LiCu3 (I4/mmm): adjusting thickness of a film with (100) faces to reach a chosen mean nearest-neighbour distance

Goal: find the thickness of a film with (100) faces at which the mean nearest-neighbour distance of LiCu3 (I4/mmm) reaches 2.4987 Å, within 0.0020 Å. We run PBE calculations in VASP. We can run the calculations only at 3.6, 5.5, 7.3 and 9.1 Å.

Starting point 9.1 Å. Result: 2.5049 Å. The value from the first run, at an end of the range, is too high. The search therefore continues on the remaining side with 7.3 Å, and the result is 2.4998 Å. That is within the tolerance. The search takes two runs in total.